We run GPAW 26.7.0 with PW91 on TaNbW2 (F-43m) and change the pressure until the Fermi velocity lands on 7.134 ×10⁵ m/s, within 0.030 ×10⁵ m/s. The runs are limited to 0, 3, 6 and 12 GPa, and nothing in between.

Our first try is at 0 GPa, and it comes out at 6.823 ×10⁵ m/s. Starting at an end of the range, we get a value that is too low. That leaves one direction to search in. 3 GPa comes next and gives 6.970 ×10⁵ m/s.

A straight line through our last two results says about 6.3 GPa. We pick 6 GPa, the setting nearest to it, and get 7.117 ×10⁵ m/s. We now hit 7.134 ×10⁵ m/s within the tolerance, which finishes the search after three runs.